### Finding the biaxial strain in the (100) plane that gives ZrHfO4 (Pban) a chosen volume per atom

For ZrHfO4 (Pban), I searched for the biaxial strain in the (100) plane that gives a volume per atom of 11.80 Å³ within 0.03 Å³, using calculations with PBE in Quantum ESPRESSO. Runs were possible only at -1, 0, +1 and +2 %, so I had to choose from these values.

My first run, at 0 %, gave 11.44 Å³. The value so far was too low. Since stretching a crystal usually gives it more volume, I moved to +2 %, which gave 11.81 Å³. Since this lies within the tolerance, I took it as the final result and stopped. From an interpolation between the runs, 11.80 Å³ itself would be reached at about +1.95 %.